Which biaxial strain in the (001) plane brings the minimum direct gap of Al2GaInAs3P (Pm) to 0.994 eV, give or take 0.004 eV? The calculations below, done with PBEsol in VASP, settle it. As for the grid, it covers 0, +0.5, +1 and +1.5 % and nothing in between, since no other settings could be run.

Starting at 0 %, the result is 1.006 eV. With the first run at the end of the range already too high, the search could only move one way. Running +1 % gave 0.978 eV. The last two results, joined by a straight line, hit the target at roughly +0.43 %. So next is +0.5 %, giving 0.996 eV. That matches 0.994 eV within tolerance, so the search is done.

Below is each run mentioned above, listed in the order it was made.

| strain (%) | minimum direct gap (eV) |
|---|---|
| 0 | 1.006 |
| 1 | 0.978 |
| 0.5 | 0.996 |